For AlAgSe2 (P-4m2), the share of Al replaced by Ga is sought that brings the maximum zone-centre vibration frequency to 221.79 cm⁻¹, within 7.00 cm⁻¹, using SevenNet-0 calculations in SevenNet. Calculations are available only at 0, 33.3, 66.7 and 100 %.

A first calculation at 66.7 % returns 309.91 cm⁻¹. Above the target, and with one run the way to go is unclear. The run at 0 % gives 353.47 cm⁻¹. Wrong direction. The run at 100 %, on the other side, gives 223.33 cm⁻¹. This is within the tolerance, so the search ends.

The runs, in the order performed, are as follows.

```
share replaced (%)  max. vibration at Γ (cm⁻¹)
66.7                                    309.91
0                                       353.47
100                                     223.33
```